Runs with PET-OMat-S in UPET search for the biaxial strain in the (001) plane that brings the density of MgGa2GeN4 (I-4) to 5.069 g/cm³, within 0.006 g/cm³. At -0.75, 0, +0.75 and +1.5 % a run is possible, and at no other setting.

Starting at 0 % yields 5.106 g/cm³. Current value: too high. It is known that stretching a crystal usually lowers its density. Accordingly, +0.75 % comes next and gives 5.067 g/cm³. That is within the tolerance of the target, so the search ends. For exactly 5.069 g/cm³, interpolation between runs gives about +0.712 %.